**Searching among crystals of three elements for a wanted longitudinal speed of sound**

The question here was which of the 11 crystals of three elements reaches a longitudinal speed of sound of 4.844 km/s to within 0.100 km/s. I used PET-MAD-S 1.6 in UPET and calculated the candidates one after the other. Earlier calculations give the volume per atom for every candidate. I list them below.

```
candidate        volume per atom (Å³)
YAlIn2 (P4/mmm)                  22.6
InBSb2 (R3m)                     25.7
WMo2N3 (Cm)                      10.0
TaVAl6 (P4/mmm)                  15.0
KCaI3 (P4/mbm)                   43.6
OsTeSe (Pmn2_1)                  21.0
Ge3Sn2C (Imm2)                   22.1
MgCd3O4 (Pm-3m)                  12.3
CdGeN2 (R3m)                     13.6
VMoC2 (R-3m)                      9.7
InAlN2 (R3m)                     12.9
```

Since earlier results for crystals of three elements show that a larger volume per atom mostly means a lower longitudinal speed of sound, I used the volume per atom to decide where to look next.

I started with YAlIn2, which gave 4.207 km/s.

Since the result was below the target, I moved to a smaller volume per atom and tried OsTeSe (21.0 Å³), which gave 4.859 km/s.

I took this crystal as the answer, having made two runs.